The question is at which biaxial strain in the (0001) plane the minimum direct gap of LiNbO2 (P6_3/mmc) reaches 2.407 eV, within 0.008 eV. Calculations with G0W0@PBE in VASP answer it. These calculations start from structures relaxed with PBE. Runs are available only at -0.5, 0, +0.5 and +1 %.

The search starts at 0 %. This gives 2.380 eV.

This is too low. One run does not show which way to go. So a second run is made at -0.5 %. It gives 2.422 eV.

The best available setting is -0.5 %, with 2.422 eV. It is not within the tolerance of the target, 2.407 eV. The target falls between the results of the neighbouring settings -0.5 % and 0 %. Interpolating linearly between them gives about -0.32 %.